### Selecting among crystals that contain aluminium by formation energy

Among 15 crystals that contain aluminium, one is sought whose formation energy is -0.904 eV/atom, within 0.050 eV/atom. Each candidate is calculated in turn, using PBE+D3(BJ) in CP2K 2026.2. Earlier calculations give the mean nearest-neighbour distance for every candidate. They are listed below.

```
candidate             mean nearest-neighbour distance (Å)
LiAlTe2 (R3m)                                       2.572
BaAlGa (P-6m2)                                      2.932
AlGa2In2P5 (R3m)                                    2.398
AlIn2Te2S2 (P3m1)                                   2.631
Al4Sb3As (P-43m)                                    2.564
ZnAlCuAs2 (Pmmm)                                    2.552
AlGaCO (Pm)                                         1.923
Al2In2Sb3As (Amm2)                                  2.634
GaAlN2 (R3m)                                        1.907
AlGaInAs3 (Cm)                                      2.487
Al2CuS4 (R3m)                                       2.269
AlGa2N3 (P6_3mc)                                    1.925
AlIn4B3Sb4As4 (Imm2)                                2.364
AlAs (zinc blende)                                  2.460
AlN (wurtzite)                                      1.887
```

The choice is guided by earlier results. For crystals that contain aluminium, those with a larger mean nearest-neighbour distance mostly show a higher formation energy.

1. The search starts with Al4Sb3As. It gives -0.145 eV/atom.
2. The value is too high. So the search moves to a smaller mean nearest-neighbour distance. The next candidate is AlGa2N3 (1.925 Å), which gives -0.901 eV/atom.

So this crystal meets the target of -0.904 eV/atom. The search stops.